**Finding a suitable mean nearest-neighbour distance among crystals of the Cu3Au type that contain iridium**

We ask which of 11 crystals of the Cu3Au type that contain iridium has a mean nearest-neighbour distance of 2.684 Å, within 0.003 Å. The mean nearest-neighbour distance is calculated with PBEsol in Quantum ESPRESSO, one candidate at a time. Each candidate's mean atomic mass, known beforehand, appears in the table below.

```
candidate  mean atomic mass (u)
PtIr3                     192.9
Pt3Ir                     194.4
Cu3Ir                      95.7
CuIr3                     160.1
Rh3Ir                     125.2
ScIr3                     155.4
TaIr3                     189.4
VIr3                      156.9
AgIr3                     171.1
NbIr3                     167.4
HfIr3                     188.8
```

Earlier results for crystals of the Cu3Au type that contain iridium show that those with a higher mean atomic mass mostly have a larger mean nearest-neighbour distance. This trend guides the choice among the candidates.

Starting with AgIr3, we obtain a mean nearest-neighbour distance of 2.743 Å. Since the value is too high, we move to a crystal with a lower mean atomic mass, namely Rh3Ir at 125.2 u. Its result is 2.682 Å. This crystal is therefore the one being looked for, and the search stops.